Which of 17 point defects in crystals that contain tungsten has a substitution energy of 3.3 eV within 0.2 eV? The substitution energy is calculated with PET-MAD-S 1.6 in UPET, one candidate at a time. Previously calculated changes in volume per atom of the candidates are given in the table below.

| candidate | crystal structure | defect | change in volume (%) |
|---|---|---|---|
| WB3 | R-3m | Al-doped, cell of 32 atoms | 3.1 |
| W4Mo | R-3m | Ti-doped, cell of 35 atoms | 0.1 |
| ZrWCO | R3m | Nb-doped, cell of 28 atoms | -1.4 |
| W3MoO12 | P4 | Nb-doped, cell of 32 atoms | 0.8 |
| WSiC2 | P3m1 | N-doped, cell of 32 atoms | -0.7 |
| WSi2 | P6_222 | Sb-doped, cell of 27 atoms | 2.9 |
| Al10WMo | P312 | Ga-doped, cell of 36 atoms | 0.0 |
| TaWMoN3 | P3m1 | Zr-doped, cell of 24 atoms | 1.4 |
| Ti7WC4 | R3m | B-doped, cell of 24 atoms | 1.2 |
| W | bcc | Ag-doped, cell of 32 atoms | 0.2 |
| TiW7 | P2/m | V-doped, cell of 32 atoms | -0.5 |
| Nb2WCN2 | P3m1 | Se-doped, cell of 24 atoms | 4.8 |
| RuWO5 | Pmma | Nb-doped, cell of 28 atoms | 0.2 |
| W2Si3Ge | P2/m | Sb-doped, cell of 24 atoms | 2.4 |
| WMo7 | Im-3m | Ta-doped, cell of 32 atoms | 0.2 |
| WO3 | Im-3 | Mo-doped, cell of 32 atoms | 3.0 |
| WSiGe | I4mm | V-doped, cell of 27 atoms | -0.6 |

For point defects in crystals that contain tungsten, earlier results indicate that the substitution energy is mostly higher where the change in volume per atom is larger. This guides the choice. First, V-doped TiW7 is calculated, giving 0.1 eV. Too low. The next candidate has a larger change in volume per atom: Sb-doped W2Si3Ge, at 2.4 %, gives 1.8 eV. The value falls short of the target, so Al-doped WB3, with a larger change in volume per atom of 3.1 %, comes next and gives 4.0 eV. A straight line through the last two results puts the target at a change in volume per atom of about 2.9 %. Of those left, Sb-doped WSi2 (2.9 %) comes nearest and gives 3.3 eV. This is the crystal sought, and the search ends.